A search over crystals of four elements for a target effective electron mass

Among 11 crystals of four elements, which one has an effective electron mass close to 1.6 mₑ? We accept anything within 0.1 mₑ. Each run is an r2SCAN calculation in the unnamed code. Here is the minimum direct gap of each candidate. We know these from earlier calculations.

| candidate | structure | minimum direct gap (eV) |
|---|---|---|
| K2BiSbO4 | C2 | 2.1 |
| CaMgC2O6 | R-3 | 6.2 |
| Sc2AlGaN4 | I-4 | 3.3 |
| Ba3ZnP2O | P4/mmm | 0.8 |
| La2ZrPbO6 | R32 | 2.1 |
| Ca2Zr2S3O3 | Fmm2 | 1.8 |
| K2TaNbO6 | Cm | 2.8 |
| In6SbAsP4 | C222 | 0.5 |
| AlInSbAs | P3m1 | 0.3 |
| Y2ScAlO6 | C2/m | 4.8 |
| LiYRhSb | F-43m | 1.2 |

For crystals of four elements, a larger minimum direct gap mostly goes with a larger effective electron mass. That is what earlier results show. So it guides which candidate we pick.

First up is AlInSbAs, which gives 0.1 mₑ.

The result is too low, so the next minimum direct gap should be larger. Y2ScAlO6 has 4.8 eV. It gives 1.0 mₑ.

That is too low. So we want a crystal whose minimum direct gap is larger. We take CaMgC2O6, with a minimum direct gap of 6.2 eV. It gives 1.7 mₑ.

That result falls inside the tolerance. The search ends here with this crystal, after three runs.